The question is which biaxial strain in the (001) plane brings the mean nearest-neighbour distance of TaVO5 (Pnma) to 1.771 Å, within 0.001 Å. Each run uses PET-OMat-S+D3(BJ) in UPET. Available settings for runs: -3.6, -2.4, -1.2 and 0 %, and none in between.

The search starts at 0 % and gets 1.783 Å. It is known that stretching a crystal usually moves its atoms apart. With the current value too high, the next setting is -1.2 %, giving 1.779 Å. The last two runs, joined by a straight line, point to about -3.6 %. -3.6 % is the closest available and gives 1.772 Å. This is within tolerance of the target, 1.771 Å, and the search ends after three runs.